## Screening crystals that contain scandium by band gap

Question: which of these 11 crystals that contain scandium reaches a band gap of 2.768 eV, within 0.200 eV? We answer it with G0W0@PBEsol in VASP, one candidate per run. Structure relaxation was a separate step. It used another method, LDA.

We already know the mean atomic mass of all candidates. The table gives it.

```
candidate	structure	mean atomic mass (u)
Sc3InN4	Pmmm	38.2
Sc3BN4	P3m1	25.2
CuScO2	P6_3/mmc	35.1
ScPdSb	half-Heusler	91.0
ScPtSb	half-Heusler	120.6
Sc3InN4	Cmmm	38.2
Sc2AlInN4	Pmmm	36.0
ScTaO4	P-4m2	48.3
ScNiSb	half-Heusler	75.1
ScAlGaInO6	R3	35.2
ScGa2PO7	Cm	29.8
```

For crystals that contain scandium, earlier results show that a higher mean atomic mass mostly goes with a smaller band gap. We use this to pick the next candidate. For Sc3InN4 (Pmmm), the first candidate, the band gap is 1.627 eV. The result is too low. Next comes a crystal with a lower mean atomic mass. We take Sc3BN4 (25.2 u) and get 2.856 eV. So this crystal is the one we wanted. We stop.